## Adjustment of biaxial strain in the (001) plane to meet a band gap specification for Ba2ZrPbO6 (I4/m)

This memo reports a search for the biaxial strain in the (001) plane at which Ba2ZrPbO6 (I4/m) has a band gap of 2.24 eV, to within 0.01 eV. All runs use PBEsol in GPAW. Only the following settings can be checked: -0.8, 0, +0.8 and +1.6 %.

First, at 0 %: 2.30 eV.

Too high. With only one point the direction is unclear, so +0.8 % was tried next, giving 2.23 eV. The result meets the target (2.24 eV) within tolerance. Search complete.